It is asked which of 12 crystals that contain boron has a formation energy of 0.5917 eV/atom, within 0.0500 eV/atom. The formation energy is calculated with PBEsol in GPAW 26.7.0 for one candidate at a time.

The mean atomic mass of each candidate is already known and is listed in the table below.

\begin{tabular}{lrr}
\hline
candidate & structure & mean atomic mass (u) \\
\hline
ReB2 & P6\_3/mmc & 69.3 \\
LuAu2B2C & I4/mmm & 100.4 \\
In4B4As3PN4 & P3m1 & 50.9 \\
Hf6SiSnB & P-6 & 136.5 \\
BPO4 & P3\_121 & 17.6 \\
InB5As6 & Cm & 51.5 \\
BNO4 & I-4 & 14.8 \\
Sc2Al3B3N8 & Pm & 19.7 \\
LuNi2GeB2 & I4/mmm & 64.4 \\
Tl2MoB2 & Imm2 & 105.3 \\
MnFe2PtB2 & Cmm2 & 63.9 \\
TaFe2B4 & Immm & 48.0 \\
\hline
\end{tabular}

Among crystals that contain boron, earlier results indicate that the formation energy is mostly higher where the mean atomic mass is higher. The candidates are selected with this in mind.

A value of −1.1408 eV/atom results for Sc2Al3B3N8, the first candidate. The value is too low. The next candidate is therefore Tl2MoB2, whose mean atomic mass is higher, at 105.3 u, and for which 0.6222 eV/atom is obtained. This crystal meets the target of 0.5917 eV/atom within the tolerance and is thus the one that was sought. The search required two runs.